### Biaxial strain in the (10-10) plane and the density of WB2 (P6_3/mmc)

The task for WB2 (P6_3/mmc) is to find the biaxial strain in the (10-10) plane that brings its density to 12.576 g/cm³, within 0.020 g/cm³, using r2SCAN calculations in VASP 6.6.1. Of all possible settings, only -2.4, -1.6, -0.8 and 0 % can be used in a run.

Run 1, at 0 %, comes out at 12.422 g/cm³. Because stretching a crystal usually lowers its density, a value that is too low means stepping toward -0.8 %. Result: 12.570 g/cm³. Close enough to 12.576 g/cm³. Done after two runs.